## Screening point defects in crystals that contain selenium for a target change in volume per atom

The target is a change in volume per atom of 2.244 %, within 0.200 %. There are 16 point defects in crystals that contain selenium to choose from. Each is calculated in turn with r2SCAN+rVV10 in VASP 6.6.1.

We start from known values of the distance to the site's neighbours. Earlier calculations give them for all candidates, as listed below.

```
candidate    crystal structure                      defect  mean distance to neighbours (Å)
WSe2                  P6_3/mmc  Pt-doped, cell of 24 atoms                           2.5568
ZrWTeSe3                 P-3m1                    16.7% In                           2.7575
HfSn3Se8                  R-3m   P-doped, cell of 24 atoms                           2.5827
SnSb2Te2Se2                R3m  Al-doped, cell of 28 atoms                           2.4667
PtSnSe4                  P-3m1  Sb-doped, cell of 24 atoms                           2.7562
NbWSe3S                   P3m1                    4.17% As                           2.5351
ScGe2SbSe5                P3m1                       5% Cl                           2.6619
NbWSe4                   P-6m2                       25% P                           2.4021
PtSn3Se8                 P-3m1                    4.17% As                           2.6949
Mo2TeSe2S                 P3m1   I-doped, cell of 24 atoms                           2.7621
Sn3SeS5                   P3m1                      20% Sb                           3.0355
Mo4Te5Se3                   Pm                    12.5% Al                           2.6640
WSnSe2S2                  P3m1  Mo-doped, cell of 24 atoms                           2.5324
W2TeSe2S                  P3m1                    8.33% Br                           2.6746
Sn4Se3S5                  P3m1                      25% Bi                           2.8211
Ge3SnSe3S                   Pm  Bi-doped, cell of 32 atoms                           2.7848
```

We choose candidates using a trend in earlier results for point defects in crystals that contain selenium. In these, the change in volume per atom is mostly larger when the distance to the site's neighbours is larger.

The first candidate is Sn3SeS5 with 20% Sb. Its change in volume per atom comes out at 4.959 %. The value exceeds the target. Sn4Se3S5 with 25% Bi, whose distance to the site's neighbours is smaller at 2.8211 Å, is calculated next. It gives 2.271 %. The result is close enough to the target of 2.244 %. This crystal is the answer, found after two runs.